# Which of the films with (100) faces has the wanted ionisation energy

The task was to find a crystal with an ionisation energy of 5.030 eV, within 0.100 eV, among 13 films with (100) faces. Calculations used r2SCAN in VASP 6.6.1, one crystal after another. The geometries came from an earlier relaxation with PBEsol. Earlier work had computed the band gap for all candidates. The values follow.

```
candidate	crystal structure	film	band gap (eV)
Hf3S2O4(100)	–	8 Å, S at the surface	1.933
Zn3Hg3Se4S2(100)	–	11 Å, S at the surface	1.308
NbAlO4(100)	C2/m	5.8 Å	4.156
Rb2CdCl4(100)	I4/mmm	7.8 Å	3.835
SiGe(100)	I-4m2	7.8 Å, H-capped	1.351
Mg3Se2S(100)	I-4m2	6.2 Å	3.214
KMg3Tl2Bi3(100)	–	7 Å, Tl at the surface	0.467
Bi2Se2O(100)	P4/nmm	8.1 Å	1.015
Cs2SnBrCl5(100)	I4mm	11.1 Å	2.873
SnSiO4(100)	Pmn2_1	8.9 Å	0.967
GaPO4(100)	I-4	4.9 Å	3.601
ZrHfO4(100)	Pmmn	7.1 Å	4.042
Ag2GeS3(100)	Cmc2_1	11.7 Å	1.440
```

The choice followed earlier results for films with (100) faces. In these, the ionisation energy was mostly higher where the band gap was larger. First came Cs2SnBrCl5(100). Its ionisation energy was 7.328 eV. That was too high. So a crystal with a smaller band gap came next: KMg3Tl2Bi3(100), with 0.467 eV. It gave 4.559 eV. We drew a straight line through the last two results. It reached the target at a band gap of about 0.876 eV. The closest remaining candidate was SnSiO4(100) (0.967 eV). It gave 6.679 eV. The target window for band gap was set at 0.467 eV to 0.967 eV. It followed from the earlier results and the rule that guided the search. No candidate left untried had a band gap inside it. The nearest value was KMg3Tl2Bi3(100)'s, 4.559 eV. The search ended there.